Goal: find the pressure at which the volume per atom of ReSnS4 (P2/m) reaches 19.3 Å³, within 0.1 Å³. Calculated with r2SCAN+rVV10 in VASP 6.6.1. The available settings are 0, 2, 4 and 6 GPa. Nothing in between can be run.

Initial setting 6 GPa. Got 18.2 Å³. 4 GPa is next, because pressure lowers the volume per atom and the value so far is too low. It gives 18.7 Å³. A line through the last two points hits the target near 1.6 GPa. Closest option is 2 GPa. Got 19.3 Å³. Close enough to 19.3 Å³. Search done after three runs.

The runs above, listed in order:

```
pressure (GPa)  volume per atom (Å³)
6                               18.2
4                               18.7
2                               19.3
```